Question: at which share of C replaced by N does the density of HfC (rock salt) reach 13.680 g/cm³, within 0.050 g/cm³? Calculations with PBE in Quantum ESPRESSO 7.5 are used to answer it. For this search, runs are limited to 0, 25, 50, 75 and 100 %.

At 25 %, the first calculation yields 12.823 g/cm³. This is below the target. One run does not show which direction raises the value, so a second run is made at 50 %. It gives 13.089 g/cm³. The previous step went the right way but fell short. At 100 %, further along, the result is 13.646 g/cm³. That lies within the tolerance, so no further run is needed. Total: three runs.